A sequence of runs with LDA in CP2K 2026.2 is carried out to identify the pressure at which the band gap of AlB7N8 (Imm2) equals 2.671 eV within 0.020 eV. The settings considered here are restricted to 0, 1.5, 3 and 6 GPa.

The first run, at 6 GPa, yields 2.295 eV. The first calculation used the setting at one end of the range and gave a value below the target. The search was accordingly restricted to the remaining side, where 1.5 GPa yielded 2.550 eV.

From a straight line through the two most recent results, the target is expected at about -0.6 GPa. The run is made at 0 GPa, the nearest available setting, and gives 2.674 eV. The result is therefore sufficiently close to the target of 2.671 eV, and no further runs were needed.